We look for a crystal with an effective electron mass of 0.567 mₑ, give or take 0.020 mₑ, among 11 crystals of space group Cmcm. Each candidate is calculated in turn with PBE in VASP 6.6.1. For each candidate, the band gap from earlier calculations is listed here.

| candidate | band gap (eV) |
|---|---|
| Li4SiO4 | 5.3 |
| SrMgTeO | 1.7 |
| K2CuSb | 1.1 |
| CsNaCl2 | 4.7 |
| TaNbO5 | 1.3 |
| MgCr2O4 | 1.5 |
| LiZnF3 | 4.3 |
| MgSO4 | 5.5 |
| Ta3N5 | 1.2 |
| NaHO | 2.8 |
| Cs2AgBi | 0.7 |

Earlier results suggest a useful rule for crystals of space group Cmcm: those with a larger band gap mostly have a larger effective electron mass. The search followed this rule.

Our first candidate, NaHO, gives an effective electron mass of 0.492 mₑ. The last result falls short, so we go to LiZnF3, where the band gap is larger (4.3 eV). The calculation gives 0.570 mₑ. This is the crystal we were looking for, so the search ends here.